The biaxial strain in its plane at which the electron affinity of NaBiCl4 (single layer) reaches 5.02 eV, within 0.01 eV, was determined by calculations with LDA in GPAW. Before these calculations, the structures were relaxed with PBEsol. Calculations are restricted to the settings 0, +1, +2 and +4 %, and no others can be run.

The search was started at +1 %, where 5.05 eV was obtained. Too high a value was obtained, and one run does not show which way to go. A second run at 0 % gave 5.02 eV. This agrees with the target of 5.02 eV within the tolerance. In total, two runs were made.